Calculations with PBEsol in VASP 6.6.1 are used to track down the pressure at which the lattice parameter c of CuSn (NiAs type) comes to 4.9459 Å, allowing a margin of 0.0040 Å. Runs are available at 0, 2, 4 and 6 GPa and at no other settings.

At 4 GPa, the opening run comes out at 4.9159 Å. It is known that pressure usually shortens the lattice parameters. Since the value found so far is too low, the search shifts accordingly to 0 GPa, where the result is 4.9761 Å. A linear estimate from the last two runs points to roughly 2.0 GPa, so the next run uses the nearest available setting, 2 GPa, and yields 4.9448 Å. This is within the tolerance of the target value, so no further runs are needed.